## Target lattice parameter c of Sr3V2O7 (I4/mmm): search over share of Sr replaced by Ca

Sought: the share of Sr replaced by Ca at which Sr3V2O7 (I4/mmm) has a lattice parameter c of 19.56 Å, within 0.05 Å. Calculated with PET-OMAD-S in UPET. The settings open to calculation are 0, 33.3, 50, 83.3 and 100 %, and no others.

A first run at 0 % yields 20.07 Å. Run one, at the limit of the range, gave too high a value, which leaves the settings on one side. Of these, 50 % is next and yields 19.69 Å. Not far enough yet. A run further on, at 83.3 %, yields 19.45 Å. Between the neighbouring settings 50 % and 83.3 % the result passes 19.56 Å without either coming within the tolerance. The nearest result is 19.45 Å, for 83.3 %. A straight line between the two gives the target at about 68 %.